### A search over crystals of space group P6_3mc for a given elastic constant C13

We want to find, among 16 crystals of space group P6_3mc, one with an elastic constant C13 of 47 GPa, give or take 3 GPa. I calculate the elastic constant C13 with MACE-MPA-0+D3(BJ) in MACE 0.3.16 for one candidate after the other. We already have the mean nearest-neighbour distance of each candidate from earlier calculations. I have listed them here:

```
candidate,mean nearest-neighbour distance (Å)
MoSeS,2.451
NbTlC2,2.092
In2TeSe,2.752
GaSe,2.449
YAlCO,1.998
MgZnSe2,2.488
MoTeSe,2.604
NbAlC2,2.023
YGaCO,2.054
HgZnTe2,2.699
NbInC2,2.082
GaTe,2.547
In2SeS,2.597
ZnHgSe2,2.512
WSeS,2.453
TiSiC2,1.914
```

For crystals of space group P6_3mc, earlier results suggest that the mean nearest-neighbour distance and the elastic constant C13 mostly move in opposite directions: a larger mean nearest-neighbour distance tends to mean a lower elastic constant C13. I chose the candidates with this in mind. I started with In2SeS, which gave 15 GPa. That is too low, so the next candidate has a smaller mean nearest-neighbour distance: GaSe, with 2.449 Å. It gave 15 GPa. The result lies below the target. The next candidate was NbTlC2, with a smaller mean nearest-neighbour distance of 2.092 Å, and it gave 46 GPa. Since that is close enough to 47 GPa, this crystal is the one the search was meant to find, and the search ends after three runs.